# A target in-plane stress for NaBiS2 (R-3m): search over the biaxial strain in the (0001) plane

For NaBiS2 (R-3m), an in-plane stress of -0.890 GPa is wanted, within 0.200 GPa. The biaxial strain in the (0001) plane that gives it is found from PET-MAD-S 1.6 calculations in UPET 0.3.1. The runs are limited to -1.6, -0.8, +0.8 and +1.6 %.

First, +0.8 % is tried. It gives 0.737 GPa.

-0.8 % is chosen next. The reason is that the current value is too high and more stretching needs more tensile stress. The run at -0.8 % gives -0.780 GPa.

This lies within the tolerance of the target. The search is finished after two runs.